**Searching among crystals of space group Pm for a given formation energy**

Among 8 crystals of space group Pm, one with a formation energy of −2.0677 eV/atom, within 0.0800 eV/atom, is sought. Candidates are calculated one at a time with PBEsol in VASP.

The candidates and their known mean atomic mass are as follows:

<table>
<tr><th>candidate</th><th>mean atomic mass (u)</th></tr>
<tr><td>GeSn5N8</td><td>55.6</td></tr>
<tr><td>Ga6As4PN</td><td>63.6</td></tr>
<tr><td>Cu3Ag7Pd2Sn4</td><td>102.1</td></tr>
<tr><td>TaNbAs2O8</td><td>46.0</td></tr>
<tr><td>GaIn3Sb3P</td><td>101.3</td></tr>
<tr><td>K2NbVO6</td><td>31.8</td></tr>
<tr><td>LaScBr4Cl2</td><td>71.8</td></tr>
<tr><td>Zr2CoCu</td><td>76.2</td></tr>
</table>

Earlier results for crystals of space group Pm show that those with a higher mean atomic mass mostly have a higher formation energy. This guides the choice.

The first result, for Zr2CoCu, is −0.2534 eV/atom. This is more than the target, which points toward a lower mean atomic mass. K2NbVO6, with 31.8 u, gives −2.4636 eV/atom. By a straight line through the last two points, the target lies at a mean atomic mass near 39.8 u. The closest candidate left, TaNbAs2O8 at 46.0 u, yields −2.0192 eV/atom. This is the crystal that was looked for, and the search ends.